For MgZn4O5 (C2/m), the band gap depends on the strain along [001] under uniaxial stress. The aim is to find the setting that gives 2.11 eV within a tolerance of 0.01 eV, and r2SCAN+D4 calculations in the unnamed plane-wave code are used for this. Only a limited set of settings is available for the calculations, namely 0, +0.75, +1.5 and +2.25 %.

A starting value of 2.05 eV is obtained at +2.25 %. The first run is made at an extreme setting and yields a value that is too low. The remaining settings all lie on one side of it, so +0.75 % is chosen next. The result is 2.11 eV. The required value, 2.11 eV, is reproduced within the tolerance, and the search is concluded.